Calculations with PBEsol in VASP are used to find at which biaxial strain in the (001) plane the density of Sc2AlInN4 (Pmmm) equals 5.35 g/cm³, within 0.01 g/cm³. Calculations are available only at -1.5, -0.75, 0, +0.75 and +1.5 %.

At 0 %, the first calculation gives 5.49 g/cm³.

So far the value is too high. It is known that stretching a crystal usually lowers its density, and this points to +1.5 % as the next setting. The calculation there gives 5.36 g/cm³. This meets the target of 5.35 g/cm³ within the tolerance, which ends the search.